The density of states near the Fermi level of crystals that contain chlorine: a targeted search

The aim is to find, among 11 crystals that contain chlorine, a crystal whose density of states near the Fermi level is 0.341 states/eV per atom to within 0.020 states/eV per atom. Candidates were calculated one after another using PBEsol in GPAW 26.7.0.

Each candidate is listed below together with its known mean atomic mass.

```
candidate                  mean atomic mass (u)
Al2PCl (R-3m)                              30.1
HfTiCl6 (Fm-3m)                            54.9
NiCl3 (R-3c)                               41.3
FeCuCl4 (Cmmm)                             43.5
CdSnSbCl (Amm2)                            97.1
RbAu3IBrCl2 (P4/mmm)                      119.3
In2PCl (R-3m)                              74.0
Hg2PCl (R3m)                              116.9
LiCuAsCl (Pmmn)                            45.2
RbZr2PCl6 (P4/mmm)                         51.2
KHgCl3 (cubic perovskite)                  69.2
```

Earlier results for crystals that contain chlorine show that those with a higher mean atomic mass mostly have a lower density of states near the Fermi level. This tendency guides the choice of the next candidate. The first candidate is HfTiCl6, whose density of states near the Fermi level comes out as 0.592 states/eV per atom. As the result exceeds the target, the search moves to a higher mean atomic mass. The next candidate, In2PCl (74.0 u), yields 0.377 states/eV per atom. The value lies above the target. CdSnSbCl, whose mean atomic mass is higher at 97.1 u, is therefore calculated next and gives 0.297 states/eV per atom. The search ends here without a match. Going by the results so far and the rule that guided the search, the wanted crystal should have a mean atomic mass between 74.0 u and 97.1 u, but none of the untried candidates falls in that range. The closest result was that of In2PCl, at 0.377 states/eV per atom.